**Which of the silicon vacancies in crystals that contain carbon comes closest to a target defect formation energy?**

We look for a crystal with a defect formation energy of 3.99 eV, give or take 0.20 eV, among 8 silicon vacancies in crystals that contain carbon. The calculations use PBEsol in VASP and are done for one candidate at a time.

From earlier calculations we already know the outward shift of the neighbours of every candidate. These values are collected in the following table.

\begin{tabular}{lrrr}
\hline
candidate & crystal structure & defect & mean outward shift of neighbours (Å) \\
\hline
SiSn3C4 & P-43m & Si vacancy, cell of 31 atoms & 0.403 \\
Ti3SiC2 & P6\_3/mmc & Si vacancy, cell of 47 atoms & -0.003 \\
Si2GeC & P3m1 & Si vacancy (site 5 of 6), cell of 35 atoms & 0.412 \\
Si5GeSnC5 & Cm & Si vacancy (site 2 of 5), cell of 35 atoms & 0.345 \\
TiSiC2 & P6\_3mc & Si vacancy, cell of 31 atoms & 0.621 \\
WSiC2 & R3m & Si vacancy, cell of 27 atoms & 0.286 \\
Si15C & Amm2 & Si vacancy (site 5 of 11), cell of 31 atoms & 0.139 \\
WSi4C5 & R3m & Si vacancy (site 2 of 4), cell of 39 atoms & 0.205 \\
\hline
\end{tabular}

We can be guided by a trend seen before in silicon vacancies in crystals that contain carbon: those with a larger outward shift of the neighbours mostly have a higher defect formation energy.

1. For the first candidate, the Si vacancy in Si15C, we obtain a defect formation energy of 2.65 eV.
2. We are below the target, so we move to the Si vacancy in WSiC2, with a larger outward shift of the neighbours of 0.286 Å. Its result is 3.98 eV.

This crystal meets the requirement, and we stop here after two runs.